### Selection of films that contain yttrium by surface energy

Which of 13 films that contain yttrium has a surface energy of 1.198 J/m², within 0.050 J/m²? The surface energy is calculated for one candidate at a time with r2SCAN in VASP.

Earlier calculations give the following mean nearest-neighbour distances for the candidates.

| candidate | crystal structure | film | mean nearest-neighbour distance (Å) |
|---|---|---|---|
| YWN3(001) | C2/c | 8.7 Å | 1.93 |
| YSc4N5(100) | I4/m | 3.6 Å | 2.11 |
| Y2HfO5(001) | Cmcm | 5.4 Å | 2.07 |
| YNi2B2C(100) | I4/mmm | 7.0 Å | 1.83 |
| YHg(110) | CsCl type | 10.4 Å | 3.17 |
| YB2(11-20) | P6/mmm | 8.2 Å | 2.05 |
| YN(001) | rock salt | 14.6 Å | 2.38 |
| YClO(100) | P4/nmm | 7.7 Å | 2.41 |
| YOF(100) | P4/nmm | 9.5 Å | 2.24 |
| Ba2YTaO6(110) | Fm-3m | 11.9 Å | 2.16 |
| YAs(001) | rock salt | 23.0 Å | 2.89 |
| YPtBi(110) | half-Heusler | 9.5 Å | 2.80 |
| YRh2Si2(100) | I4/mmm | 8.0 Å | 2.49 |

In earlier results for films that contain yttrium, those with a larger mean nearest-neighbour distance mostly showed a lower surface energy. Candidates are chosen with this in mind.

Calculation begins with Ba2YTaO6(110), whose surface energy is 1.467 J/m².

The value is too high. YN(001) is calculated next, because its mean nearest-neighbour distance of 2.38 Å is larger. The result is 1.137 J/m².

Since the value is too low, YOF(100) follows, with its smaller mean nearest-neighbour distance of 2.24 Å. The result is 1.190 J/m².

It is thus the crystal sought, found after three runs.